Which of the 10 crystals that contain antimony has an estimated Vickers hardness of 4.8 GPa, within 0.1 GPa? To answer this, candidates were calculated one after another with SevenNet-0 in SevenNet.

Values of formation energy for each candidate, taken from earlier calculations, are listed below.

| candidate | structure | formation energy (eV/atom) |
|---|---|---|
| Ga6SbAsP4 | Cm | −0.3424 |
| Al4BSbAs4 | Imm2 | −0.2607 |
| In7Sb2P5 | R3m | −0.1548 |
| Al6Ga2SbP7 | Cm | −0.5176 |
| Al12Sb2AsP9 | Cm | −0.5271 |
| Al3BSbAs3 | Ima2 | −0.1626 |
| Al3SbAs2 | Cm | −0.3828 |
| Ga2InSb3 | Imm2 | −0.1276 |
| AlIn2SbAs2 | Imm2 | −0.2389 |
| In2SbP | R3m | −0.1211 |

For crystals that contain antimony, previous calculations indicate that those with a higher formation energy mostly have a lower estimated Vickers hardness, and the next candidate was chosen on this basis. We began with Ga6SbAsP4, for which the estimated Vickers hardness was calculated to be 4.2 GPa. Since the value was too low, Al6Ga2SbP7 was calculated next, its formation energy of −0.5176 eV/atom being lower. The result was 4.8 GPa. As the value lies within the tolerance, this is the crystal sought, found after two runs.